We seek the pressure at which Cr2GaCo (Heusler) has a mean nearest-neighbour distance of 2.543 Å, within 0.002 Å. The calculations use PBE in VASP 6.6.1. We can run the calculation at 0, 1.5, 3, 4.5 and 6 GPa, and at no other setting.

First run: at 0 GPa, the value is 2.551 Å. The value so far is too high. We know that pressure usually brings the atoms closer together. The next setting is therefore 3 GPa. It gives 2.534 Å. Draw a straight line through the last two points. It meets the target near 1.4 GPa. At 1.5 GPa, the closest setting, we get 2.542 Å. This is within the tolerance. The search ends.